## Search over biaxial strain in the (0001) plane for a given band gap in TiCd2SnO6 (R3)

This section looks for the biaxial strain in the (0001) plane at which the band gap of TiCd2SnO6 (R3) is 2.242 eV, within 0.010 eV. All runs use PBE+rVV10L in VASP. Relaxation of the structures had been done with r2SCAN in advance. Calculations can be carried out only at the following settings: -1.6, -0.8, 0, +0.8 and +1.6 %.

A first run at 0 % yields 2.189 eV. Too low so far. With only one run the direction is unknown, so -0.8 % is tried next and gives 2.236 eV. This is within the tolerance of the target, and the search ends.